## Sr2TiO4 (I4/mmm): finding the pressure that gives the wanted lattice parameter c

Here we look for a pressure that brings the lattice parameter c of Sr2TiO4 (I4/mmm) to 12.5499 Å. The tolerance is 0.0200 Å. The runs use rigid-ion Morse in LAMMPS. Keep the available settings in mind. They are 0, 5, 10 and 15 GPa, and nothing in between.

The first run, at 0 GPa, gives 12.9416 Å. With the value too high, we look to what we know: pressure usually shortens the lattice parameters. This points to 10 GPa, which gives 12.6699 Å. From the last two runs, a linear estimate puts the target at about 14.4 GPa. We take 15 GPa, the closest available. It gives 12.5602 Å. That is within the tolerance, so the search stops here.